### Matching a wanted work function within films that contain silicon

This search looks among 13 films that contain silicon for one whose work function equals 4.636 eV, within 0.080 eV. Candidates are calculated one after the other with PBE in GPAW. The table below lists the mean nearest-neighbour distance of each candidate, taken from earlier calculations.

<table>
<tr><th>candidate</th><th>crystal structure</th><th>film</th><th>mean nearest-neighbour distance (Å)</th></tr>
<tr><td>TiWSi2(010)</td><td>P-6m2</td><td>8.9 Å</td><td>2.54</td></tr>
<tr><td>CoSi2(111)</td><td>fluorite</td><td>15.5 Å</td><td>2.31</td></tr>
<tr><td>BaSi(001)</td><td>Cmcm</td><td>6.2 Å</td><td>2.88</td></tr>
<tr><td>SrSi(001)</td><td>Cmcm</td><td>12.2 Å</td><td>2.83</td></tr>
<tr><td>TiVSi4(010)</td><td>P2_1/m</td><td>3.6 Å</td><td>2.44</td></tr>
<tr><td>Si2GeC(11-20)</td><td>R3m</td><td>5.2 Å</td><td>2.01</td></tr>
<tr><td>TiCoSi(001)</td><td>Pnma</td><td>13.8 Å</td><td>2.38</td></tr>
<tr><td>Zr2SiGe(010)</td><td>P2_1/m</td><td>7.7 Å</td><td>2.60</td></tr>
<tr><td>TaSiC2(11-20)</td><td>R3m</td><td>9.6 Å</td><td>1.92</td></tr>
<tr><td>Zr2Si3Ge(001)</td><td>C2/m</td><td>22.3 Å</td><td>2.58</td></tr>
<tr><td>WSiC2(10-10)</td><td>P6_3mc</td><td>13.4 Å</td><td>1.91</td></tr>
<tr><td>Ni2SiGe(010)</td><td>Pmn2_1</td><td>10.7 Å</td><td>2.33</td></tr>
<tr><td>TiSi(001)</td><td>Pnma</td><td>5.0 Å</td><td>2.48</td></tr>
</table>

Previous results for films that contain silicon point to a common trend, in which candidates with a larger mean nearest-neighbour distance mostly have a smaller work function. This trend is used to pick the next candidate.

The search begins with TiCoSi(001), which gives 3.742 eV. The result is below the target. The search therefore moves to a crystal with a smaller mean nearest-neighbour distance, Si2GeC(11-20) (2.01 Å), which gives 4.801 eV. The result is above the target. The search therefore moves to a crystal with a larger mean nearest-neighbour distance, CoSi2(111) (2.31 Å), which gives 5.075 eV. With CoSi2(111), the result moved away from the target instead of toward it. The mean nearest-neighbour distance is a useful guide but not a complete one, and the search continues. To bring the value down, the next candidate should have a larger mean nearest-neighbour distance. The choice is Ni2SiGe(010), at 2.33 Å, which gives 4.644 eV. The search is complete after four runs, because this crystal matches the target within the tolerance.